This search looks for the strain along [0001] under uniaxial stress that gives TaCrWC (P-3m1) a density of states near the Fermi level of 0.844 states/eV per atom, within 0.005 states/eV per atom. All runs use LDA in VASP. Only a fixed set of settings is available for runs, namely -2.4, -1.2, 0, +1.2 and +2.4 %.

Starting at 0 %, we get 0.813 states/eV per atom.

That is too low, and from one run we cannot tell which way to go, so the second run is at +2.4 %. It gives 0.874 states/eV per atom.

Drawing a straight line through the last two results puts the target near +1.2 %. We run the closest setting, +1.2 %, and get 0.843 states/eV per atom.

This is close enough to the target of 0.844 states/eV per atom, which ends the search after three runs.